We looked for a band gap of 1.77 eV, within 0.10 eV, among 12 crystals that contain chlorine. One candidate at a time was calculated with vdW-DF-cx in VASP. Before these calculations, the structures were relaxed with PBE+D3(BJ), which is a different method. For all candidates, the mean atomic mass is known in advance, as listed below.

| candidate | mean atomic mass (u) |
|---|---|
| TaMoAs2Cl2 (Cm) | 83 |
| TaBi2SbCl2 (P-6m2) | 132 |
| TaSbP2Cl2 (P-6m2) | 73 |
| TaSbAs2Cl2 (P-6m2) | 87 |
| HfTiN2Cl2 (P2_1/m) | 54 |
| VWAs2Cl2 (P-6m2) | 76 |
| ZrTiCl8 (P2) | 42 |
| ZrCl4 (P2/c) | 47 |
| ZrTiCl8 (P-1) | 42 |
| NaSbBr2Cl2 (Pm) | 63 |
| HfTiCl8 (P2) | 51 |
| TiCl4 (P2/c) | 38 |

The search is guided by a trend seen in earlier results for crystals that contain chlorine. In these, a higher mean atomic mass is mostly accompanied by a smaller band gap.

The first calculation, for TaSbP2Cl2, gave 0.00 eV. The last result fell short of the target. We therefore moved to a lower mean atomic mass and calculated TiCl4 (38 u), obtaining 2.33 eV. A linear estimate based on the last two results points to a mean atomic mass of about 46 u. The next candidate was therefore ZrCl4, at 47 u, which gave 3.55 eV. The value for ZrCl4 moved away from the target, which the rule of thumb did not predict. Other factors besides the mean atomic mass are involved. To lower the result, the next candidate needed a higher mean atomic mass. NaSbBr2Cl2, with 63 u, gave 1.78 eV. It is therefore the crystal that was looked for. The search required four runs.